Finding the biaxial strain in the (100) plane that gives Ir3RuO8 (Immm) the wanted density

The question for Ir3RuO8 (Immm) is which biaxial strain in the (100) plane puts its density at 11.05 g/cm³, allowing 0.02 g/cm³ either way. We find out with PBEsol calculations in VASP. Calculations were possible only at -3, -2, -1 and 0 %.

Our first run is at 0 %, and it comes out at 10.59 g/cm³. The value so far is too low. Since stretching a crystal usually lowers its density, the next setting should lie on the side that corrects this, so we try -1 %, which gives 10.73 g/cm³. A linear estimate from the last two runs puts the target near -3.3 %, so we run at -3 %, the closest setting available, and get 11.04 g/cm³. With this result inside the tolerance, we can stop the search.